The aim is to find the biaxial strain in the (001) plane for which MgO (rock salt) has a static permittivity of 10.53, with a tolerance of 0.06. Each run is a calculation with PBE in VASP. Results can be looked up for the settings -1.2, 0, +1.2 and +2.4 %, but not for any intermediate setting.

At +2.4 %, the first run gives 12.81. The first run was made at an extreme setting, and the result was above the target. Only one side of the range is left to try. With +1.2 % the value is 11.48. The last two runs, joined by a straight line, point to about +0.3 %. The nearest available setting is 0 %. It gives 10.67. The step helped but did not reach the target, so we continue in the same direction to −1.2 %. The result is 10.35. For the settings available, 10.53 cannot be hit. It lies between the results of the neighbouring settings −1.2 % and 0 %, and neither is within the tolerance. The nearest result is 10.67, from 0 %. Drawing a straight line between the two gives about −0.5 % for the target.